To find the biaxial strain in its plane for which the band gap of W3Se5S (single layer) is 1.54 eV (within 0.01 eV), I ran a series of PBE calculations in CP2K 2026.2. Only 0, +0.5, +1 and +2 % can be used as settings.

I started at 0 %, which gives 1.60 eV. First run: an extreme setting, and the value is too high. There is nothing further out in that direction, so the search moves the other way. +0.5 % gives 1.54 eV. This falls within the tolerance, which ends the search after two runs.